## Finding the share of P replaced by Br that gives AlP (zinc blende) the wanted distance to the site's neighbours

Using r2SCAN in VASP, we look for the share of P replaced by Br at which the distance to the site's neighbours of AlP (zinc blende) equals 2.36 Å to within 0.03 Å. Keep in mind that calculations are available only at 0, 3.7, 6.25 and 12.5 %, so the answer has to be one of these settings.

At 3.7 %, the first calculation yields 2.72 Å. Too high. To learn which direction helps, we make a second run at 12.5 % and obtain 2.98 Å. The direction was wrong. On the other side, at 0 %, we find 2.37 Å. The result lies within the tolerance, and we are done.

Below, the runs described above are listed in the order in which they were carried out.

| share replaced (%) | mean distance to neighbours (Å) |
|---|---|
| 3.7 | 2.72 |
| 12.5 | 2.98 |
| 0 | 2.37 |